## BeCd3Se2S2 (P3m1): reaching a target minimum direct gap by varying the biaxial strain in the (11-20) plane

The question here is at which biaxial strain in the (11-20) plane the minimum direct gap of BeCd3Se2S2 (P3m1) reaches 0.769 eV, within 0.007 eV. Calculations with PBEsol in GPAW answer it. One thing to be aware of is that the setting cannot be varied freely. Runs are possible at -0.5, 0, +0.5 and +1 % and at no other values.

I started at 0 %, which gives 0.835 eV. This is above the target. With only one point it is not clear in which direction to move, so I tried -0.5 % next, which gives 0.844 eV. This took the result further from the target. The next run is therefore on the other side, at +0.5 %, giving 0.773 eV. This result is within the tolerance, which ends the search.